**Log: screening crystals that contain lead by elastic constant C11**

Target: an elastic constant C11 of 250.8 GPa, within 9.0 GPa, among 10 crystals that contain lead. Calculations are MACE-MPA-0 in MACE, one candidate per run. I collected the formation energy of the candidates from earlier calculations:

| candidate | formation energy (eV/atom) |
|---|---|
| GePb4 (R-3m) | 0.29 |
| ZnPb6S7 (R-3m) | -0.50 |
| HgPbSe2 (R-3m) | -0.30 |
| TiSnPb2O6 (I4mm) | -1.99 |
| ZrHfNbPb3O9 (P3m1) | -2.48 |
| HgPbS2 (P-4m2) | -0.21 |
| Ag2SnPbO4 (P-6m2) | -0.80 |
| ZrAl2PbO6 (P4/mmm) | -2.61 |
| HfRuPb2O6 (P4/mmm) | -1.89 |
| Be3PbO4 (P-62c) | -2.37 |

Earlier results for crystals that contain lead show that those with a higher formation energy mostly have a lower elastic constant C11. I use this to choose the next candidate.

1. Candidate 1 is ZrAl2PbO6. Result: 297.2 GPa.
2. Too high. I moved to TiSnPb2O6, whose formation energy is higher (-1.99 eV/atom), and got 204.4 GPa.
3. A straight line through the last two results puts the target at a formation energy of about -2.30 eV/atom. Among those left, Be3PbO4 comes nearest (-2.37 eV/atom), and it gives 248.6 GPa.

That matches 250.8 GPa within tolerance, so I have my crystal.